At what biaxial strain in the (0001) plane does the in-plane stress of Sn3TeSe2 (P-3m1) reach −0.5 GPa, within 0.1 GPa? Calculations with PBEsol in GPAW answer the question. The calculations could be run only at -1.5, -0.75, +0.75 and +1.5 %.

The search begins at +0.75 %, which gives 0.5 GPa. So far the value is too high. Physics tells us that more stretching needs more tensile stress. That points the search toward −1.5 %. The run there gives −1.1 GPa. Following a straight line through the last two points leads to about −0.66 %. The nearest setting on offer is −0.75 %, and it yields −0.6 GPa. That counts as a match for −0.5 GPa. The search stops after three runs.